This search aims to find the pressure at which ZnBeS2 (P-4m2) attains a minimum direct gap of 3.016 eV, to within 0.005 eV, using PBEsol calculations in VASP. Because the runs could be performed only at 0, 1.5, 3 and 6 GPa, the search for the wanted value is restricted to these settings.

Starting at 0 GPa, the calculation returns 3.058 eV. With the first run at a limit of the range and its value too high, the search could move in one direction only. It turned next to 3 GPa, and the result was 3.006 eV. Since the target falls between the values at 0 GPa and 3 GPa, we try 1.5 GPa, which lies in between, and obtain 3.031 eV. No setting reached the target. The neighbouring settings 1.5 GPa and 3 GPa bracket 3.016 eV, but neither result falls within the tolerance. The closer of the two is 3 GPa, at 3.006 eV, and a straight line between the two results reaches the target at about 2.4 GPa.

Each run described in this section appears in the table below, arranged in the order in which it was made.

| pressure (GPa) | minimum direct gap (eV) |
|---|---|
| 0 | 3.058 |
| 3 | 3.006 |
| 1.5 | 3.031 |